Which of 11 crystals that contain zinc reaches a bulk modulus of 71 GPa, within 3 GPa? We answer this with SevenNet-0 in SevenNet, calculating one candidate at a time. The following table lists the mean nearest-neighbour distance for each candidate, taken from earlier calculations.

```
candidate	mean nearest-neighbour distance (Å)
MgZn2Cd2O5 (Cm)	2.043
MgZnGeO4 (Imma)	1.890
MgZn2CdO4 (P1)	2.011
Mg3ZnS4 (Pm-3m)	2.600
MnZnCrAl9 (P-6m2)	2.599
Ba4ZnCdSn2 (R-3m)	3.615
MnZn4S5 (P6_3mc)	2.364
Mg2ZnCd2Te5 (R3m)	2.788
ZnAgPO4 (I-4)	1.741
MgZnHg2Te4 (Pmm2)	2.766
ZnAg2SiS4 (I-42m)	2.290
```

This trend holds for crystals that contain zinc in earlier results: as the mean nearest-neighbour distance gets larger, the bulk modulus mostly gets lower. It guides which candidate comes next. We start with MnZnCrAl9, whose bulk modulus comes out as 98 GPa. To bring the value down, the next candidate is Mg2ZnCd2Te5, with a larger mean nearest-neighbour distance of 2.788 Å. It gives 37 GPa. A linear estimate through the last two results gives a mean nearest-neighbour distance of about 2.683 Å for the target. Mg3ZnS4, at 2.600 Å, comes closest among those left and yields 72 GPa. With this result inside the tolerance, the search is complete.